The task is to find which of 11 crystals of three elements has a heat capacity at 300 K of 21.1 J/(K·mol of atoms), within 0.2 J/(K·mol of atoms). The heat capacity at 300 K is calculated for one candidate at a time with PBEsol in Quantum ESPRESSO. The following table gives the known mean atomic mass of each candidate.

| candidate | mean atomic mass (u) |
|---|---|
| NiSiGe (half-Heusler) | 53 |
| GaAlP2 (P-4m2) | 40 |
| K4ICl3 (Pm-3m) | 49 |
| SrCaO2 (P4/mmm) | 40 |
| La4PSe3 (Pm-3m) | 103 |
| LiGa2Pd (Heusler) | 63 |
| Li2AuGe (F-43m) | 71 |
| La3InN (Pm-3m) | 109 |
| HfSiSe (P4/nmm) | 95 |
| TiTa2B6 (R-3m) | 53 |
| Na2HF (P4/mmm) | 16 |

Earlier results for crystals of three elements show that those with a higher mean atomic mass mostly have a higher heat capacity at 300 K. This trend guides the choice of candidates here. First, HfSiSe was calculated, giving 23.0 J/(K·mol of atoms). As the value is too high, the search moved to a lower mean atomic mass, choosing Li2AuGe (71 u). The calculation gave 23.2 J/(K·mol of atoms). For Li2AuGe, the result moved in the wrong direction. This shows that the mean atomic mass is not all that matters. The search continues with the remaining candidates. As the value is too high, the search moved to a lower mean atomic mass, choosing K4ICl3 (49 u). The calculation gave 26.2 J/(K·mol of atoms). The result for K4ICl3 moved away from the target, contrary to the rule of thumb. The mean atomic mass is evidently not the sole factor. The search continues. As the value is too high, the search moved to a lower mean atomic mass, choosing Na2HF (16 u). The calculation gave 20.5 J/(K·mol of atoms). The value lies below the target. The next calculation was for GaAlP2, which has a higher mean atomic mass (40 u), and the result was 21.2 J/(K·mol of atoms). The result matches the target of 21.1 J/(K·mol of atoms), so this is the crystal that was looked for. The search took five runs.